I look for the thickness of a film with (110) faces that gives AgPS3 (C2/m) a mean nearest-neighbour distance of 2.1407 Å, within 0.0010 Å. Method: SevenNet-0, run in SevenNet. I have no settings other than 5.7, 11.3, 17 and 22.6 Å to work with.

At 11.3 Å the result is 2.1284 Å.

The value is too low, and one run gives no direction. Second run at 17 Å: 2.1412 Å. That meets the target of 2.1407 Å, and I end the search.